Search over share of Ga replaced by In for a set density in GaS (R-3m)

Question: which share of Ga replaced by In brings the density of GaS (R-3m) to 3.85 g/cm³, within 0.03 g/cm³? Method: rev-vdW-DF2 in VASP 6.6.1. Runs are available only at 0, 25, 50, 75 and 100 %.

The first run, at 75 %, gives 4.42 g/cm³.

The value lies above the target. A second point is needed. At 25 %, the result is 4.08 g/cm³.

The last change moved the value the right way. Going further, to 0 %, gives 3.87 g/cm³.

The result meets the target within the tolerance. No further runs are needed.